Which of the crystals of space group Fmm2 that contain sulfur has the bulk modulus we want

Out of 10 crystals of space group Fmm2 that contain sulfur, we want the one with a bulk modulus of 25 GPa, give or take 1 GPa. Each candidate gets its own PBEsol run in VASP. Earlier calculations gave the mean nearest-neighbour distance for every candidate. The table lists them.

\begin{tabular}{lr}
\hline
candidate & mean nearest-neighbour distance (Å) \\
\hline
GaAgHg2Se2S2 & 2.4231 \\
Mg2Hg2SeS3 & 2.4876 \\
Mg2ZnHgTe2S2 & 2.4854 \\
Na4Mg2Se3S & 2.6766 \\
CsRbPt3S4 & 2.6241 \\
Mg2Hg2Se3S & 2.5246 \\
Zn2Cd2Se3S & 2.4330 \\
Na4Mg2SeS3 & 2.6382 \\
Zn2Cd2SeS3 & 2.3973 \\
GaCd2AgSe2S2 & 2.4128 \\
\hline
\end{tabular}

We look at earlier results for crystals of space group Fmm2 that contain sulfur. Those with a larger mean nearest-neighbour distance mostly show a lower bulk modulus. So we choose with that in mind. For Zn2Cd2SeS3, the bulk modulus is 66 GPa. That's our starting point. That's above the target. We go for a larger mean nearest-neighbour distance: Na4Mg2SeS3, with 2.6382 Å. Result: 27 GPa. Linear estimate: a mean nearest-neighbour distance of about 2.6506 Å. Closest remaining: Na4Mg2Se3S, at 2.6766 Å. Value: 25 GPa. This crystal fits. The search ends here.